**Finding the shear strain between [0001] and [11-20] that gives Al4C3 (R-3m) a target band gap**

We search for the shear strain between [0001] and [11-20] that brings the band gap of Al4C3 (R-3m) to 1.170 eV within 0.006 eV, using PBEsol in the unnamed code. Runs are available at 0, +1.8, +3.6 and +5.4 % and at no other setting.

Our first run uses +1.8 % and returns 1.217 eV.
Since the value exceeds the target and one run gives no direction, we add a run at +3.6 %. It returns 1.174 eV.
That meets the target of 1.170 eV within the tolerance, and the search stops after two runs.